### A search through crystals of space group F-43m for a specific mean nearest-neighbour distance

The question is which of 10 crystals of space group F-43m has a mean nearest-neighbour distance of 1.6799 Å, within 0.0200 Å. The mean nearest-neighbour distance is calculated with r2SCAN+D3(BJ)-ATM in the unnamed code, one candidate at a time. The table below gives the known mean atomic mass of each candidate.

\begin{tabular}{lr}
\hline
candidate & mean atomic mass (u) \\
\hline
HfSnO4 & 60 \\
ZrSiO4 & 31 \\
BaCaScTaO6 & 50 \\
HfGeO4 & 53 \\
Zn4SiSnO8 & 38 \\
HfSiO4 & 45 \\
Ag8S3O & 81 \\
MgZnAl4O8 & 23 \\
SnSiO4 & 35 \\
BaSrZrHfO6 & 59 \\
\hline
\end{tabular}

What helps in picking candidates is that, for crystals of space group F-43m, earlier results mostly pair a higher mean atomic mass with a larger mean nearest-neighbour distance.

I started with HfSnO4, which gives 1.9248 Å. The result is above the target, so I moved to a crystal with a lower mean atomic mass, namely HfSiO4 (45 u). That gives 1.6694 Å. So this crystal is the one, found after two runs.